### Search over strain along [100] under uniaxial stress for a chosen uniaxial stress of Mg2As2O7 (C2/m)

Calculations with PBEsol in VASP 6.6.1 are used to find the strain along [100] under uniaxial stress at which Mg2As2O7 (C2/m) has a uniaxial stress of -0.7 GPa, within 0.1 GPa. The workflow accepts -1.6, -0.8, +0.8 and +1.6 % as settings and no others.

The search starts at +0.8 %, where the result is 0.7 GPa. It is known that more stretching needs more tensile stress. As the value so far is too high, -1.6 % is the appropriate next setting. It yields -1.4 GPa.

From the last two runs, a linear estimate places the target at about -0.80 %. At -0.8 %, the nearest setting available, the result is -0.7 GPa. At -0.8 % the value is -0.7 GPa, which meets the target. The search ends after three runs.